## Finding a set maximum zone-centre phonon frequency without LO shift among crystals with the rock-salt structure

This entry searches 12 crystals with the rock-salt structure for one with a maximum zone-centre phonon frequency without LO shift of 134 cm⁻¹, within 8 cm⁻¹. Candidates are calculated one by one with PBE in VASP 6.6.1. The bulk modulus of each candidate is known from earlier calculations. The table lists them.

| candidate | bulk modulus (GPa) |
|---|---|
| InN | 159 |
| TiN | 277 |
| CaO | 106 |
| RbF | 25 |
| MgTe | 47 |
| GaAs | 71 |
| YAs | 77 |
| LaSe | 70 |
| LaAs | 66 |
| ScAs | 86 |
| TiGe | 110 |
| LaO | 126 |

The choice follows a trend seen in earlier results for crystals with the rock-salt structure. There, a higher bulk modulus mostly means a higher maximum zone-centre phonon frequency without LO shift.

The search starts with LaO. The result is 325 cm⁻¹. This is too high. The next candidate is RbF, whose bulk modulus is lower, at 25 GPa. It gives 136 cm⁻¹. That matches 134 cm⁻¹. Search done after two runs.